Finding the biaxial strain in the (001) plane that gives TaNbSb2O10 (Pm) the wanted mean nearest-neighbour distance

The question here is what biaxial strain in the (001) plane brings the mean nearest-neighbour distance of TaNbSb2O10 (Pm) to 1.9240 Å, to within 0.0010 Å. Calculations with PBEsol in VASP 6.6.1 answer it. Calculations were possible at -2.4, -1.2, 0, +1.2 and +2.4 %, and at no other settings.

Starting at 0 % gives 1.9303 Å. Stretching a crystal usually moves its atoms apart. Given that the value is too high, -2.4 % is the sensible next setting, and it gives 1.9214 Å. A linear estimate gives about -1.7 %. The closest available setting is -1.2 %, with 1.9241 Å. That meets the target of 1.9240 Å within the tolerance. The search is finished.